At which pressure does the density of Al2In2BN5 (R3m) come to 5.125 g/cm³, within 0.020 g/cm³? This is determined from PBE calculations carried out in VASP. The available runs are restricted to 0, 3, 6 and 12 GPa, and no intermediate settings can be computed.

The search begins at 6 GPa, where the value is 5.316 g/cm³. The current value is too high. It is known that pressure raises the density. The search therefore moves to 0 GPa, which yields 5.133 g/cm³. This value meets the target of 5.125 g/cm³ within the tolerance, and no further run is needed.